Calculations with PBEsol in the unnamed plane-wave code are used to answer one question: at which pressure does Ca (fcc) reach a volume per atom of 38.5 Å³, within 0.2 Å³? Only a fixed set of settings can be run: 0, 0.5, 1 and 2 GPa.

At 2 GPa, the starting point, the value comes out as 36.8 Å³.

Here the result is too low. Since pressure lowers the volume per atom, we can tell where to look rather than guess. The next run uses 1 GPa, and it yields 38.5 Å³. This is within the tolerance of the target, so the search ends after two runs.